### Tuning the density of Ge3Sn (R3m) through the biaxial strain in the (11-20) plane

To find the biaxial strain in the (11-20) plane for which the density of Ge3Sn (R3m) equals 5.406 g/cm³ within 0.010 g/cm³, we run a series of PET-MAD-S 1.6 calculations in UPET. Runs can be carried out at -1, 0, +1 and +2 % but not in between or beyond these settings.

The search begins at 0 %, with a result of 5.347 g/cm³. So far the value is too low. Since stretching a crystal usually lowers its density, the next run moves to the side that this points to, with -1 %, and gives 5.412 g/cm³. This meets the tolerance, and the search ends here, having taken two runs in total. Between the runs, an interpolation suggests that 5.406 g/cm³ is reached exactly at about -0.91 %.